At which biaxial strain in the (0001) plane does the strain normal to the plane of NbB2 (P6/mmm) come to -1.0 %, within 0.3 %? This is answered with calculations in CP2K 2026.2, using optB88-vdW. The available settings are limited to -2.4, -1.2, +1.2 and +2.4 %.

At -1.2 %, the first run gives 1.4 %. The current value is too high. From physics, a crystal that is stretched in a plane usually gets thinner across it. The search therefore moves to +1.2 %. This run gives -1.0 %. The result lies within the tolerance. The search took two runs in total.